Target: a minimum direct gap of 6.729 eV, within 0.200 eV, among 11 crystals that contain rubidium. Candidates are run one by one with HSE06@PBE in GPAW. Structures were relaxed beforehand with PBE. The mean atomic mass of each candidate is already known:

| candidate | structure | mean atomic mass (u) |
|---|---|---|
| Rb6AlGaO6 | Cm | 50 |
| RbPH2O4 | P2_1/m | 23 |
| RbF | P6_3/mmc | 52 |
| Rb2SiF6 | Fm-3m | 35 |
| CsRbMg2Br6 | P-6m2 | 75 |
| Rb2TaNbO6 | P4/mmm | 54 |
| CsRbSnBr6 | F-43m | 91 |
| RbAu3Se2 | P-3m1 | 139 |
| CsRb3I2Br2 | I4/mmm | 100 |
| RbCaIBr2 | Pmma | 82 |
| Rb4PdPtF12 | R-3m | 48 |

The choice is guided by earlier results for crystals that contain rubidium: where the mean atomic mass is higher, the minimum direct gap is mostly smaller.

First: Rb6AlGaO6, with a minimum direct gap of 3.984 eV. Below the target. A lower mean atomic mass is tried with RbPH2O4 (23 u), which gives 6.918 eV. With this result the search is complete: this crystal meets 6.729 eV.